Selection of point defects in crystals that contain mercury by change in volume per atom

The target is a change in volume per atom of 1.058 %, with a tolerance of 0.200 %. The candidates are 11 point defects in crystals that contain mercury. The change in volume per atom comes from MACE-MPA-0 calculations in MACE, one crystal at a time. Earlier calculations provide these values of the distance to the site's neighbours:

```
candidate    crystal structure                      defect  mean distance to neighbours (Å)
ZnCdHgTe3                 P3m1  Al-doped, cell of 24 atoms                           2.6820
ZnHgTeSe                  Pmm2                       25% I                           3.0097
ZnCdHg2Te4                Pmm2                    12.5% As                           2.5757
Cd2HgS3                   Imm2  Cl-doped, cell of 30 atoms                           2.8544
Cd5Hg2Te6Se               Imm2  Sb-doped, cell of 28 atoms                           2.8130
HgPt5P                  P4/mmm  Au-doped, cell of 28 atoms                           2.9177
Cd3HgS4                   Amm2  Ga-doped, cell of 32 atoms                           2.3409
Hg4TeS3                  P-43m   I-doped, cell of 32 atoms                           3.0513
ZnHgTeS                    R3m  Al-doped, cell of 28 atoms                           2.4133
In2HgS4               I4_1/amd  Si-doped, cell of 28 atoms                           2.3988
HgPd                    P4/mmm                       5% Au                           2.9818
```

Among point defects in crystals that contain mercury, those with a larger distance to the site's neighbours mostly have a larger change in volume per atom. The search uses this as a guide.

Ga-doped Cd3HgS4 is calculated first. It gives -1.620 %. This is too low. A crystal with a larger distance to the site's neighbours is next: Sb-doped Cd5Hg2Te6Se, with 2.8130 Å. It gives -0.152 %. The value falls short. Moving to a larger distance to the site's neighbours, the next candidate is ZnHgTeSe with 25% I (3.0097 Å). It gives 3.388 %. A linear estimate from the last two results gives a distance to the site's neighbours of about 2.8802 Å. The closest remaining candidate is Cl-doped Cd2HgS3, at 2.8544 Å. The result is 1.072 %. The crystal meets the target. No further candidates are needed.